**Matching a target effective electron mass within a set of crystals that contain antimony**

The question is which of 9 crystals that contain antimony reaches an effective electron mass of 0.17 mₑ within 0.01 mₑ. Calculations with PBEsol in VASP 6.6.1 address one candidate at a time.

Earlier calculations give the following values of band gap for the candidates.

```
candidate   structure  band gap (eV)
Al2SbAs         F-43m           0.45
KBeSb          P6_3mc           0.56
SrMg2Sb2        P-3m1           0.85
Mg3SbP           P3m1           0.62
K4NaCuSb2        R-3m           0.46
Al6GaSb7        I-4m2           0.91
Sr2NbSbO6        I4/m           1.16
Mg6SbAs2P        Fmm2           0.90
ZnSiSbAs   I2_12_12_1           0.29
```

For crystals that contain antimony, earlier results indicate that band gaps and effective electron masses mostly rise together. Candidates are chosen accordingly. First candidate: Mg3SbP. Its effective electron mass is 0.25 mₑ. Too high. Next is Al2SbAs, with the smaller band gap of 0.45 eV, giving 0.09 mₑ. The last two results, joined by a straight line, place the target near a band gap of 0.54 eV. KBeSb, with 0.56 eV, is closest of those left. Result: 0.25 mₑ. A straight line through the last two results puts the target at a band gap of about 0.51 eV. Nearest among those left: K4NaCuSb2 (0.46 eV), giving 0.17 mₑ. This crystal matches the target of 0.17 mₑ. The search ends after four runs.